Calculations at the r2SCAN level in VASP are used here to find at which pressure the lattice parameter a of K6Si2O7 (P2_1/c) equals 6.1498 Å, within 0.0300 Å. At present, the calculations can be carried out at 0, 4, 8 and 16 GPa only.

The first run, at 0 GPa, gives 6.4422 Å. So far the result is too high. It is known that pressure usually shortens the lattice parameters. Following this, the search moves to 8 GPa and obtains 6.1349 Å. This lies within the tolerance, so the search ends here.